The task is to find the strain along [110] under uniaxial stress at which Al2AsP (P-4m2) has a mean nearest-neighbour distance of 2.4332 Å, within 0.0005 Å. The calculations use PBE in CP2K. The available settings are limited to -1, 0, +1 and +2 %.

The first run, at 0 %, gives 2.4267 Å. So far the value is too low. It is known that stretching a crystal usually moves its atoms apart. This points to +2 % as the next setting. The result is 2.4332 Å. This is within the tolerance. The search ends.